How the biaxial strain in the (001) plane sets the density of Ni2SiGe (Pmn2_1)

Here we want to know what biaxial strain in the (001) plane brings the density of Ni2SiGe (Pmn2_1) to 7.331 g/cm³, within a tolerance of 0.010 g/cm³. Each step is a calculation with PBEsol using VASP 6.6.1. For this question, the allowed settings are -2, -1, 0, +1 and +2 %. A run at any other setting is not possible.

Starting at 0 %, the result is 7.262 g/cm³. So far the value is too low. Since stretching a crystal usually lowers its density, the next setting should lie on the side this points to, so we try −1 %. It gives 7.327 g/cm³. We are now within the tolerance, which ends the search after two runs.